Solution: choosing the thickness of a film with (110) faces that gives GaAs (zinc blende) its wanted electron affinity

Using SCAN in GPAW, runs at several settings of thickness of a film with (110) faces are made until the electron affinity of GaAs (zinc blende) lies within 0.010 eV of 3.981 eV. All structures come from an earlier relaxation with PBEsol, a different method. At settings other than 4, 8, 12.1 and 16.1 Å, no runs are possible.

To begin, 4 Å is tried, giving 3.666 eV. Result of the first run: too low, at an extreme setting. That leaves the settings on one side only. Next: 8 Å, which gives 3.985 eV. Result: 8 Å, where the value is 3.985 eV. It took two runs to get there.